Here is the question. At which biaxial strain in its plane does the mean nearest-neighbour distance of GaCuBr4 (single layer) reach 2.6246 Å, within 0.0010 Å? We answer it with optB88-vdW calculations in CP2K. There are runs at 0, +1, +2 and +4 %. Those are the only settings we can use.

The first run is at 0 %. It gives 2.5981 Å. Right now we are too low. From physics, stretching a crystal usually moves its atoms apart. So the next run should use +1 %. That run gives 2.6048 Å. From a straight line through the last two runs, the target sits at roughly +4.0 %. Running at +4 %, the closest option, gives 2.6252 Å. This is close enough to 2.6246 Å. We are done, after three runs.